Search over biaxial strain in the (010) plane for a target mean nearest-neighbour distance of Si5GeN8 (Pm)

Runs with PET-OMat-S in UPET were carried out on Si5GeN8 (Pm) to find the biaxial strain in the (010) plane that gives a mean nearest-neighbour distance of 1.746 Å, within 0.001 Å. Calculations can be carried out only at the following settings: -0.5, 0, +0.5 and +1 %.

A first run was made at 0 %, giving 1.749 Å.

It is known that stretching a crystal usually moves its atoms apart. As the current value is too high, -0.5 % is chosen for the next run, and a value of 1.744 Å is obtained. Between the neighbouring settings -0.5 % and 0 %, the results pass the target of 1.746 Å, yet neither is within the tolerance. It is estimated by linear interpolation that the target is reached at about -0.30 %. The closest value obtained is 1.744 Å, with -0.5 %.